To find the pressure giving BaTiSO2 (P4/mmm) a lattice parameter c of 4.78 Å (tolerance 0.01 Å), a series of PBE+U calculations was run in VASP. Calculations are available only at the following settings: 0, 2.5, 5 and 7.5 GPa.

The first run, at 7.5 GPa, gives 4.74 Å.
So far the value is too low. It is known that pressure usually shortens the lattice parameters. The next setting is therefore 5 GPa, which gives 4.78 Å.
This meets the target of 4.78 Å within the tolerance, and the search stops here.